### Finding the thickness of a film with (111) faces that gives Mg2Si (antifluorite) a chosen ionisation energy

We want to find the thickness of a film with (111) faces at which Mg2Si (antifluorite) has an ionisation energy of 3.649 eV, give or take 0.020 eV. To find it, we run r2SCAN calculations in VASP. The available settings are limited to 3.7, 7.3, 11 and 14.6 Å.

Starting at 7.3 Å, the result is 3.478 eV. The result falls short of the target, but one point alone gives no direction. A second run at 14.6 Å yields 3.353 eV.

Since the value moved away from the target, we go the other way to 3.7 Å, which gives 3.655 eV. The result is close enough to the target, so we are done after three runs.